Here we look for a biaxial strain in the (0001) plane that brings the in-plane stress of Ga2In5As6P (R3m) to 1.3 GPa. The tolerance is 0.1 GPa. The runs use GFN1-xTB in tblite. The calculations can be done at -1.5, -0.75, +0.75 and +1.5 %. No other settings are available.

First run: at -0.75 %, we get -0.7 GPa. The last value was too low. Since more stretching needs more tensile stress, the right move is toward +0.75 %. The result there is 0.7 GPa. Draw a straight line through the last two results. It hits the target near +1.39 %. We run at +1.5 %, the closest setting we have, and get 1.3 GPa. That falls within the tolerance. We are done after three runs.

Below is a list of every run just described, kept in the order they were carried out.

| strain (%) | in-plane stress (GPa) |
|---|---|
| -0.75 | -0.7 |
| 0.75 | 0.7 |
| 1.5 | 1.3 |